Which of 10 crystals that contain gallium comes to a minimum direct gap of 3.5 eV, give or take 0.1 eV? To find out, r2SCAN calculations in VASP 6.6.1 are run for one candidate at a time. The table below lists the mean nearest-neighbour distance for each candidate, taken from earlier calculations.

```
candidate           structure  mean nearest-neighbour distance (Å)
Ga3InAs4                I-42m                                 2.48
Ga4SbAs3                P-43m                                 2.49
Ga2O3                   P-3m1                                 1.95
Ga3AsP2                    Cm                                 2.37
AlGaSbP                  P3m1                                 2.45
GaAl3As4                   Cc                                 2.46
Ga6SbAs3P2                 Cm                                 2.42
ZnAl3GaCdO8               R3m                                 1.94
GaBiO3       cubic perovskite                                 2.09
AlGaIn2N4                  Pm                                 1.96
```

Earlier results for crystals that contain gallium point to a tendency for the minimum direct gap to be smaller when the mean nearest-neighbour distance is larger, and the search makes use of this. The first candidate is GaBiO3, with a calculated minimum direct gap of 2.4 eV. The value is too low, which points to a smaller mean nearest-neighbour distance. The next choice, ZnAl3GaCdO8 at 1.94 Å, yields 3.5 eV. With this the result falls inside the tolerance, which identifies the crystal that was looked for.